Target volume per atom of Hf2SiSnO8 (I-4m2) via control of biaxial strain in the (001) plane

The question is at which biaxial strain in the (001) plane the volume per atom of Hf2SiSnO8 (I-4m2) equals 12.050 Å³, to within 0.030 Å³. It is answered by r2SCAN calculations carried out in GPAW 26.7.0. Runs are available only at the following settings: -1, 0, +1 and +2 %.

Run 1, at 0 %: 11.944 Å³. The current result is too low. It is known that stretching a crystal usually gives it more volume. Accordingly, +2 % is chosen next. Result: 12.274 Å³. From a linear estimate the target lies at about +0.6 %. At +1 %, the nearest available setting, the value is 12.107 Å³. Since the target of 12.050 Å³ lies between the results for the adjacent settings 0 % and +1 %, and neither is within the tolerance, the search stops here. Best result: +1 %, with 12.107 Å³. The straight line joining both results crosses the target at roughly +0.7 %.